Among 12 crystals of two elements, a crystal with an effective hole mass of 1.31 mₑ ± 0.06 mₑ is sought. Candidates are calculated one after another using GPAW at the PBE level.

Earlier calculations provide the minimum direct gap for every candidate, as shown below.

| candidate | structure | minimum direct gap (eV) |
|---|---|---|
| Si5Sn3 | C2/c | 0.58 |
| MgF2 | rutile | 6.84 |
| Al4C3 | R-3m | 2.00 |
| NaS | P-62m | 1.65 |
| TlI | CsCl type | 2.05 |
| SiO2 | P6_322 | 5.51 |
| ScN | P6_3/mmc | 1.18 |
| Si3Ge | Cm | 0.41 |
| MgTe | zinc blende | 2.35 |
| Si7Ge | P-4m2 | 0.69 |
| Li2O | antifluorite | 5.17 |
| GeTe | rock salt | 0.35 |

In earlier results for crystals of two elements, the minimum direct gap and the effective hole mass mostly rise together: a larger minimum direct gap goes with a larger effective hole mass. This trend is used in selecting the next candidate.

1. Starting with Si5Sn3, a value of 0.16 mₑ was obtained.
2. As the last result is too low, MgTe, with a larger minimum direct gap (2.35 eV), was calculated next and gave 0.42 mₑ.
3. Being below the target, the result points to a larger minimum direct gap. For Li2O (minimum direct gap 5.17 eV), the calculation gave 1.35 mₑ.

The value falls within the tolerance, so the search was stopped at this crystal.